Candidates: 13 crystals of four elements. Target maximum zone-centre phonon frequency without LO shift 712 cm⁻¹ ± 60 cm⁻¹. One calculation per candidate, r2SCAN+rVV10, the unnamed code. Known values of volume per atom from previous calculations, per candidate:

```
candidate    structure  volume per atom (Å³)
AlInBN3           P3m1                  10.5
Ca2ZrGeO6         Amm2                  12.7
TiSnSeS3          P3m1                  22.0
RbKAl2Cl8         Cmmm                  25.8
RbKAl2Br8         Cmmm                  31.8
ZrTiPb2O6         Pmm2                  13.6
Ge3SnTe2Se2         Pm                  27.0
RbKAl2H8          Cmmm                  11.8
Cs2TiBr3Cl3        R3m                  31.3
LiH3CO3         Pna2_1                   9.2
Sr2HfGeO6        Fm-3m                  12.2
RbKAl2F8          Cmmm                  13.1
Li2NbBiO6          R-3                  11.1
```

For crystals of four elements, earlier results give a trend: where the volume per atom is larger, the maximum zone-centre phonon frequency without LO shift is mostly lower. The choice of candidates follows this.

1. RbKAl2Br8 first. Result 328 cm⁻¹.
2. To bring the result up, Ge3SnTe2Se2 is calculated next, with a smaller volume per atom of 27.0 Å³. It gives 210 cm⁻¹.
3. Against the heuristic: Ge3SnTe2Se2 is further from the target. Volume per atom is not all that counts. Continuing. To bring the result up, TiSnSeS3 is calculated next, with a smaller volume per atom of 22.0 Å³. It gives 370 cm⁻¹.
4. Linear estimate: volume per atom about 11.3 Å³. Closest remaining candidate Li2NbBiO6 (11.1 Å³): 779 cm⁻¹.
5. From the last two results, linearly, target at volume per atom ≈ 12.9 Å³. RbKAl2F8 comes closest with 13.1 Å³ and gives 676 cm⁻¹.

Accepted as the crystal looked for. Total: five runs.